The question is which of the 10 crystals of space group I4/mmm reaches a minimum optical phonon frequency of 155 cm⁻¹ within 4 cm⁻¹. Each candidate gets its own calculation with PBEsol in VASP.

Earlier calculations provide the bulk modulus of every candidate. The table shows them.

| candidate | bulk modulus (GPa) |
|---|---|
| HfTi2N3 | 286 |
| Al3Ag | 92 |
| TaNi3 | 245 |
| Cs3I2Br | 11 |
| ZrTa2C3 | 306 |
| LaIr2Si2 | 166 |
| BaLi2Ta2O7 | 117 |
| Au2Sn | 110 |
| HfCo2Si2 | 207 |
| LaRu2Si2 | 137 |

Earlier results for crystals of space group I4/mmm show that a higher bulk modulus mostly goes with a higher minimum optical phonon frequency. This guides the choice among the candidates.

The search starts with LaIr2Si2, whose minimum optical phonon frequency is 116 cm⁻¹. The result is below the target, so a crystal with a higher bulk modulus comes next. This is TaNi3, with 245 GPa. Its result is 164 cm⁻¹. A straight line through the last two results reaches the target at a bulk modulus near 230 GPa. The closest candidate still left is HfCo2Si2 (207 GPa), which gives 143 cm⁻¹. After three runs, the search stops here. The wanted crystal should have a bulk modulus from 207 GPa to 245 GPa. This follows from the results so far and the search rule. No remaining candidate lies in that window. The closest result was for TaNi3, with 164 cm⁻¹.